PBEsol calculations in Quantum ESPRESSO are used to find, among 11 films with (100) faces, one with a minimum direct gap of 1.4 eV. A result within 0.1 eV counts as a match. Candidates are calculated one by one. The mean nearest-neighbour distances of the candidates come from earlier calculations. They are as follows.

| candidate | crystal structure | film | mean nearest-neighbour distance (Å) |
|---|---|---|---|
| MgHg2Te2S(100) | Imm2 | 8.9 Å | 2.615 |
| NaMgF3(100) | Pnma | 5.5 Å | 1.989 |
| RbAuO2(100) | Cmcm | 9.4 Å | 2.183 |
| GaCu2BSe4(100) | I-4 | 10.8 Å | 2.161 |
| Ba2CaB2O6(100) | C2/m | 12.6 Å | 1.715 |
| YScO3(100) | C2/m | 5.8 Å | 2.109 |
| SrHfO3(100) | I4/mcm | 5.7 Å | 2.081 |
| BaCa2As2(100) | Cmc2_1 | 4.6 Å | 2.918 |
| BaCO3(100) | C2/m | 6.7 Å | 1.553 |
| HfNbNO3(100) | P2_1 | 5.0 Å | 1.952 |
| Li2SnO3(100) | Cmc2_1 | 10.1 Å | 1.912 |

For films with (100) faces, the minimum direct gap mostly falls as the mean nearest-neighbour distance rises. Earlier results show this. The choice of the next candidate follows it.

HfNbNO3(100) is calculated first. It gives 2.5 eV. Above the target. The search turns to RbAuO2(100), whose mean nearest-neighbour distance is 2.183 Å, a larger value. Its result is 1.4 eV. This crystal is the match. The search took two runs.